Here we search for a shear modulus of 23.4 GPa, within 1.0 GPa, among 10 crystals of three elements. Candidates are calculated one at a time with WC in SIESTA.

The table below lists the mean nearest-neighbour distance for each candidate, taken from earlier calculations.

```
candidate,structure,mean nearest-neighbour distance (Å)
CaCuO2,P4/mmm,2.06
AlInAs2,I-42d,2.51
CuInS2,P-4m2,2.35
Hg4TeSe3,Cmmm,2.87
ZnGeAs2,I-42d,2.45
CdPb2Te3,P-3m1,3.12
ZnSiTe3,R3c,2.70
MgZnSe2,Pmn2_1,2.49
Li2ZrF6,P-31m,2.02
InAgS2,I-42d,2.50
```

Earlier results tell us something useful here: among crystals of three elements, the shear modulus is mostly lower when the mean nearest-neighbour distance is larger. The choice of candidates follows this trend. First we calculate CaCuO2 and obtain 75.2 GPa. That is too high, so the next candidate should have a larger mean nearest-neighbour distance: CdPb2Te3, with 3.12 Å. It gives 19.9 GPa. The result is below the target. We therefore pick a crystal with a smaller mean nearest-neighbour distance, Hg4TeSe3 (2.87 Å), and get 23.8 GPa. Hg4TeSe3 meets the target with 23.8 GPa, after three runs.